**Which biaxial strain in the (100) plane gives AlGaO3 (Cm) the wanted density**

This entry looks for the biaxial strain in the (100) plane at which AlGaO3 (Cm) has a density of 4.62 g/cm³, within 0.01 g/cm³. The runs use PBE in VASP. No setting other than -2, -1, 0, +1 and +2 % is open for a run.

The first run, at -1 %, gives 4.70 g/cm³.

So far the result is too high. Since stretching a crystal usually lowers its density, the search moves to 0 %. The value there is 4.66 g/cm³.

By a straight line through the last two results, the target lies at about +1.0 %. +1 % is the nearest setting that can be used. It gives 4.62 g/cm³.

The result meets the target within the tolerance. No further runs are needed.